# The strain along [001] under uniaxial stress at which Al8As5P3 (Pm) reaches a given band gap

The task is to find the strain along [001] under uniaxial stress at which Al8As5P3 (Pm) has a band gap of 1.02 eV, within 0.01 eV. The runs use LDA in CP2K 2026.2. Only the following settings are available: -3.6, -2.4, -1.2 and 0 %.

First run: 0 %, giving 1.28 eV. A value that is too high at an end setting leaves one direction open. The search takes that direction. -1.2 % gives 1.27 eV. The value moved toward the target but did not reach it. A run further on, at -3.6 %, gives 1.02 eV. The tolerance is met. The search stops here.